The aim is to find the share of Cl replaced by F that brings the formation energy of Cs2CdCl4 (I4/mmm) to -1.982 eV/atom, within a tolerance of 0.040 eV/atom. The calculations are carried out with SevenNet-l3i5 in SevenNet 0.13.0. It should be recorded that runs were possible at 0, 25, 50, 75 and 100 % and at no other settings.

A first calculation was made at 50 %. It gave -2.053 eV/atom. As the value is too low and the direction is not yet known, a second point was calculated at 0 %. The result was -1.681 eV/atom. The target is enclosed by the runs at 0 % and 50 %. A run at 25 %, which lies between them, gave -1.858 eV/atom. The target of -1.982 eV/atom is bracketed by the results for 25 % and 50 %, which are neighbours among the available settings. Both miss the tolerance, so no setting is accepted. The result for 50 % is the closest, at -2.053 eV/atom. By linear interpolation the target would be reached at about 41 %.